### Minimum optical phonon frequency among crystals of space group C2

The question here is which of 8 crystals of space group C2 reaches a minimum optical phonon frequency of 119 cm⁻¹, give or take 1 cm⁻¹. We calculated the minimum optical phonon frequency one candidate at a time, using PBEsol in CP2K 2026.2. From earlier calculations we already know the volume per atom for every candidate. These values are shown here:

```
candidate      volume per atom (Å³)
ZnCu2SiSe2S2                  19.37
Hf2Si3Ge                      16.30
ZnAg2SiSe2S2                  22.02
ZnAu2SiSe2S2                  21.78
SiGeSe2S2                     24.60
AlGaCu2Te2Se2                 24.63
HfSnSe2S2                     29.14
HfTiSe2S2                     27.54
```

Earlier results for crystals of space group C2 show that those with a larger volume per atom mostly have a lower minimum optical phonon frequency. We used this to guide which candidate to try.

The first candidate is HfTiSe2S2, and its minimum optical phonon frequency comes out as 47 cm⁻¹. This is too low, so next we tried a crystal with a smaller volume per atom: Hf2Si3Ge, whose volume per atom is 16.30 Å³. It gives 119 cm⁻¹. This matches 119 cm⁻¹ within the tolerance, so the search is over.